Finding the pressure that gives W5MoN6 (P-6m2) its desired lattice parameter a

The aim here is to find the pressure at which W5MoN6 (P-6m2) attains a lattice parameter a of 2.8521 Å, to within 0.0030 Å. The answer comes from calculations with PBE, run in GPAW 26.7.0. Within this study, a crystal can be computed at 0, 5, 10 and 20 GPa only.

A first calculation at 0 GPa yields 2.8651 Å.
It is well established that pressure usually shortens the lattice parameters. As the current result was too high, the setting 10 GPa was the sensible next choice, and it returned 2.8386 Å.
On a linear estimate from the last two runs, the target lies near 4.9 GPa. The nearest setting on offer is 5 GPa, with a result of 2.8516 Å.
The result falls within the tolerance, which concludes the search.